The share of Se replaced by S at which GeSe2 (Ibam) reaches a given lattice parameter c

The question here is what share of Se replaced by S brings the lattice parameter c of GeSe2 (Ibam) to 6.098 Å, within 0.010 Å. Runs with PBE+D3(BJ) in VASP are used to find it. The data set contains runs for 0, 25, 50, 75 and 100 %, and for no other settings.

The first setting tried is 75 %, and the result is 5.933 Å. That is too low, but one result alone does not tell which way to move. So the next run is at 100 %, which gives 5.870 Å. A linear estimate from the last two runs gives about 10 %. The next run is therefore at 0 %, the nearest available setting, and the result is 6.137 Å. The last two runs define a straight line that meets the target at about 15 %. The nearest setting available is 25 %, where the calculation gives 6.067 Å. No available setting gives a result close enough to 6.098 Å. The target lies between the results of two neighbouring settings, 0 % and 25 %, and neither is within the tolerance. 25 % comes closest, with 6.067 Å. On a straight line between the two results, the target falls at about 14 %.